### A step-by-step screen of crystals that contain phosphorus for a wanted minimum direct gap

Our question is which of 10 crystals that contain phosphorus has a minimum direct gap of 1.6 eV, allowing a tolerance of 0.1 eV. We calculate the minimum direct gap with HSE06 in VASP, one candidate after another. The geometry of each crystal was taken from a previous relaxation, which used PBE as its method. The table below gives the mean atomic mass of each candidate, a value we already know before the search begins.

| candidate | structure | mean atomic mass (u) |
|---|---|---|
| Al3AsP2 | P3m1 | 36.30 |
| In5As3P2 | R3m | 86.08 |
| B6As2PN3 | P31m | 23.97 |
| AlGa4P5 | R3m | 46.07 |
| Si3P4 | P6_3 | 29.74 |
| AlInSbP | Pmm2 | 73.63 |
| ScInPN | P3m1 | 51.19 |
| Al4GaP5 | R3m | 33.25 |
| La2PN | P4/mmm | 80.70 |
| AlBSbP | P3m1 | 47.63 |

For crystals that contain phosphorus, earlier results suggest that a higher mean atomic mass usually goes together with a smaller minimum direct gap. This gives us a useful hint about which candidate to try next.

To get started, we calculate AlGa4P5 and obtain 2.6 eV.

This is too high, so we next try a crystal with a higher mean atomic mass: AlInSbP, whose mean atomic mass is 73.63 u. It gives 0.8 eV.

To bring the value up toward the target, we pick a crystal with a lower mean atomic mass, namely ScInPN with 51.19 u. It yields 1.6 eV.

That is close enough to 1.6 eV, which makes this crystal the one we wanted. We needed three runs to find it.